Which biaxial strain in the (001) plane gives Mg2In2CdSiO8 (Cm) the wanted volume per atom

The target is a volume per atom of 12.249 Å³ for Mg2In2CdSiO8 (Cm), with a tolerance of 0.010 Å³. The setting varied is biaxial strain in the (001) plane. Each run is a PBE calculation in VASP. Only -1.6, -0.8, 0, +0.8 and +1.6 % can be used as settings.

At 0 %, the first result is 12.393 Å³. A value that is too high calls for a change of setting. It is known that stretching a crystal usually gives it more volume. This points to -1.6 %. With -1.6 %, the value is 12.250 Å³. The result meets the target within the tolerance. No further runs are needed.